The search looks for the pressure that brings the lattice parameter a of Ti2GeSnO8 (P3) to 5.708 Å within 0.030 Å, using MACE-MPA-0 calculations in MACE 0.3.16. Runs are possible only at 0, 1.5, 3 and 6 GPa.

At 1.5 GPa, the first calculation gives 5.523 Å. The current value is too low. Since pressure usually shortens the lattice parameters, the next run uses 0 GPa, which gives 5.698 Å. The tolerance is met, which completes the search after two runs.